The density of states near the Fermi level of crystals of space group P4/nmm: a targeted search

Which of 8 crystals of space group P4/nmm has a density of states near the Fermi level of 0.20 states/eV per atom, within 0.01 states/eV per atom? The density of states near the Fermi level was calculated for one candidate at a time with TPSS in VASP 6.6.1. The volume per atom of each candidate is known from earlier calculations and is listed in the table below.

| candidate | volume per atom (Å³) |
|---|---|
| TaCrN | 11.092 |
| TaAlN | 13.126 |
| ThAl2Au2 | 20.126 |
| TiAg | 16.973 |
| TaNbN | 13.247 |
| TiAlN2 | 9.042 |
| TaMoN | 12.437 |
| TiTaN | 12.588 |

Among crystals of space group P4/nmm, a larger volume per atom has in earlier results mostly gone together with a higher density of states near the Fermi level, and the search makes use of this.

A first calculation on TiAg yields 0.46 states/eV per atom. As the result exceeds the target, the search moves to a smaller volume per atom. The next candidate, TaNbN (13.247 Å³), yields 0.60 states/eV per atom. The result for TaNbN does not follow the expected trend and moves away from the target. The volume per atom is therefore only a partial guide, and further candidates are considered. To lower the result, a candidate with a smaller volume per atom is needed. TiAlN2, at 9.042 Å³, gives 0.20 states/eV per atom. The result falls within the tolerance, so this crystal is the one that was looked for, and the search ends after three runs.